Among 16 crystals that contain magnesium, we look for one whose minimum direct gap equals 5.378 eV within 0.200 eV. The unnamed code calculates the minimum direct gap at the r2SCAN+D3(BJ)-ATM level for one candidate at a time. The following table gives the volume per atom of the candidates, taken from earlier calculations.

```
candidate     structure  volume per atom (Å³)
MgZn2SeS2          P3m1                  21.4
MgGeP2            I-42d                  21.8
CaMg2ZnCd2S6         Cm                  24.0
MgGeN2            I-42d                  11.6
MgZnSe2          Pmc2_1                  24.2
MgSiO3             Cmcm                   8.1
MgCdCl4            C2/m                  23.7
MgH2             rutile                   9.9
MgO            P4_2/mnm                  12.2
MgCdSn2P4           I-4                  25.0
MgZnTe2          Pmc2_1                  30.7
MgZn2O3            P3m1                  11.7
MgHg2SeS2          P3m1                  25.7
Mg2ZnCd2S5         Imm2                  22.8
MgZnO2           Pmc2_1                  11.7
MgGeN2           Pna2_1                  11.6
```

Earlier results for crystals that contain magnesium show that a larger volume per atom mostly goes with a smaller minimum direct gap. This guides the choice of the next candidate. The search begins with MgZnO2. Its minimum direct gap comes out at 2.686 eV. The result falls short of the target. We move to a smaller volume per atom and take MgSiO3 (8.1 Å³), which yields 6.119 eV. A straight line through the last two results puts the target at a volume per atom of about 8.9 Å³. The closest remaining candidate is MgH2, at 9.9 Å³, and it gives 5.300 eV. This crystal meets the target of 5.378 eV, so the search ends after three runs.